Searching crystals of space group R3 that contain nitrogen for a wanted band gap

The task is to find which of 10 crystals of space group R3 that contain nitrogen has a band gap of 0.5 eV, within 0.1 eV. For this, the band gap of one candidate after another is calculated with PBE, using VASP 6.6.1. Earlier calculations have provided the volume per atom of all candidates. They are collected in the following table.

```
candidate   volume per atom (Å³)
AlB5N6                     6.683
Ti2Ni2N3F3                11.482
Ge3Sn3N8                  13.499
AlIn5N6                   15.019
Sc5AlN6                   13.044
Zr6PC2N                   16.397
AlGa5N6                   11.571
Al5GaN6                   10.818
Ga5InN6                   12.420
AlIn2N3                   14.081
```

For crystals of space group R3 that contain nitrogen, the volume per atom and the band gap have mostly moved in opposite directions in earlier results: a larger volume per atom went with a smaller band gap. The next candidate is chosen on this basis. First, Sc5AlN6 is calculated, and a value of 0.8 eV is found. The result lies above the target. For this reason Ge3Sn3N8 is taken next, as its volume per atom is larger (13.499 Å³). A value of 0.5 eV is obtained. The crystal that was sought has thus been found.